**Selecting a crystal from the crystals that contain bromine by its band gap**

To find a crystal among 11 crystals that contain bromine with a band gap of 1.4 eV (within 0.2 eV), candidates were calculated one after another at the G0W0@PBEsol level using VASP. Structural relaxation preceded these calculations and was done with PBEsol. The table below gives the known mean atomic mass for all candidates.

```
candidate       structure  mean atomic mass (u)
BaIBr        half-Heusler                114.71
Li4BrCl3             C2/m                 26.75
KBr             rock salt                 59.50
SrBr2            fluorite                 82.48
Ba2BrClF2            P4mm                 71.34
LiBr             wurtzite                 43.42
KBr           zinc blende                 59.50
NaLi3Br4            Pm-3m                 45.43
KBr              P6_3/mmc                 59.50
Sr2BBrN2             R-3m                 48.99
Tl2Ge2I3Br3            Cm                117.44
```

Among crystals that contain bromine, a higher mean atomic mass has mostly gone with a smaller band gap in earlier results, and the choice of candidates is guided by this.

1. We began with Li4BrCl3, whose band gap comes out as 8.0 eV.
2. The value lies above the target, and the next candidate, BaIBr, has a higher mean atomic mass of 114.71 u. It yields 6.0 eV.
3. As the result is too high, Tl2Ge2I3Br3 was taken next because of its higher mean atomic mass, 117.44 u, and it gives 0.9 eV.

The search therefore concludes without finding a suitable crystal. According to the guiding rule and the values obtained so far, the mean atomic mass of the wanted crystal should lie between 114.71 u and 117.44 u, but every untried candidate lies outside this window. The nearest value, 0.9 eV, was found for Tl2Ge2I3Br3.